Question: at which pressure does the mean nearest-neighbour distance of Y (hcp) reach 3.5079 Å, within 0.0100 Å? We answer it with calculations using PET-MAD-S 1.6 in UPET. The available settings are 0, 2, 4 and 8 GPa. There are no runs at any other setting.

Starting point: 0 GPa, which gives 3.5704 Å. We know that pressure usually brings the atoms closer together. With the current value too high, that points to 2 GPa, and the run there gives 3.5025 Å. That meets the target of 3.5079 Å within the tolerance, which ends the search.